# A screen of crystals that contain tin by transverse speed of sound

To find which of 10 crystals that contain tin reached a transverse speed of sound of 2.3 km/s, within 0.1 km/s, candidates were calculated singly with PET-OMat-S in UPET.

For each candidate, the mean atomic mass was known beforehand:

| candidate | mean atomic mass (u) |
|---|---|
| SnTe (rock salt) | 123 |
| NbSnPbC (P3m1) | 108 |
| Zn2GeSnN4 (Pc) | 47 |
| Si2GeSnC2 (Imm2) | 45 |
| SnS (rock salt) | 75 |
| Pt2Sn3 (P6_3/mmc) | 149 |
| Ag12SnSb3 (Fmm2) | 111 |
| CdAg2SnSe4 (Ama2) | 95 |
| TiSnO4 (P-42_1m) | 38 |
| SrAlSn (P-6m2) | 78 |

For crystals that contain tin, earlier results suggested that a higher mean atomic mass usually meant a lower transverse speed of sound, so the search followed that lead.

Zn2GeSnN4 was calculated first. Its transverse speed of sound came to 3.5 km/s. The value was too high, pointing to a higher mean atomic mass. The next candidate, CdAg2SnSe4 with 95 u, gave 1.3 km/s. Fitting a straight line to the two latest results gave a mean atomic mass of about 73 u. The nearest remaining candidate, SnS with 75 u, yielded 2.2 km/s. With that result, the search had found its crystal after three runs.